Among 11 films that contain germanium, we want one with an ionisation energy of 7.733 eV, give or take 0.080 eV. The calculations use PBE in VASP and treat one candidate per run.

Earlier calculations have already provided the band gap of these candidates. They are listed here.

| candidate | crystal structure | film | band gap (eV) |
|---|---|---|---|
| SiGe5C2(11-20) | – | 7 Å, Si at the surface | 0.221 |
| Si2GeC(100) | Pmn2_1 | 6.9 Å | 0.369 |
| SiGe2Sn(11-20) | R3m | 4.2 Å, H-capped | 1.781 |
| Si3GeO8(010) | Immm | 9.1 Å | 2.848 |
| Si4GeSn(11-20) | P3m1 | 8.1 Å, H-capped | 1.208 |
| Mg2Ge(111) | antifluorite | 7.4 Å | 0.689 |
| Sc2GeTe3Se(100) | Imm2 | 11.6 Å | 0.618 |
| Ge2N2O(110) | Imm2 | 5.9 Å | 1.392 |
| SiGe3(11-20) | R3m | 12.0 Å, H-capped | 0.798 |
| Ge5Te3SeS(010) | Cm | 4.1 Å | 0.888 |
| GeSn(010) | Imm2 | 6.6 Å, H-capped | 0.790 |

To choose the next candidate, the workflow relies on earlier results for films that contain germanium: in these, a larger band gap mostly comes with a higher ionisation energy. For the first candidate, SiGe5C2(11-20), the calculation gives 4.674 eV. The target lies above this result, so the search continues with SiGe2Sn(11-20), which has a larger band gap of 1.781 eV. It yields 5.007 eV. The result is below the target. We move to a crystal with a larger band gap, Si3GeO8(010) at 2.848 eV, and obtain 7.750 eV. This is the crystal the search was looking for.